We now ask at which biaxial strain in the (0001) plane the density of states near the Fermi level of ZnCoAsBr (R3m) reaches 0.347 states/eV per atom, to within 0.005 states/eV per atom, and we answer this with calculations using PBEsol in GPAW 26.7.0. Here the choice is limited: a run can be performed at -2.4, -1.2, 0, +1.2 and +2.4 %, and at no other setting.

Starting at +1.2 %, we obtain 0.381 states/eV per atom. That lies above the target. With only one run we do not yet know which way to move, so we add a run at +2.4 %, which yields 0.415 states/eV per atom. The straight line through the two most recent runs crosses the target at about 0.0 %. Taking the closest available setting, 0 %, we find 0.349 states/eV per atom. Since this is within the tolerance of the target, the search ends at this point.